**Share of Si replaced by In required for a target lattice parameter c in CoPtSi2 (Pmc2_1)**

We want to find the share of Si replaced by In that brings the lattice parameter c of CoPtSi2 (Pmc2_1) to 5.4156 Å, within 0.0090 Å. The lattice parameter c is calculated with PBE, using CP2K. Calculations can be run only at the following settings: 0, 6.25, 12.5 and 25 %.

The search begins at 12.5 %. The result is 5.4353 Å. This is too high, and one run alone does not show which way to go, so a second run is made at 0 %. It gives 5.3234 Å. With the target between the results at 0 % and 12.5 %, the run at 6.25 % comes next and gives 5.3919 Å. Between 6.25 % and 12.5 %, two adjacent settings, the result passes through 5.4156 Å, yet neither setting lands within the tolerance. The closest result is 5.4353 Å, from 12.5 %. A linear estimate places 5.4156 Å at roughly 9.7 %.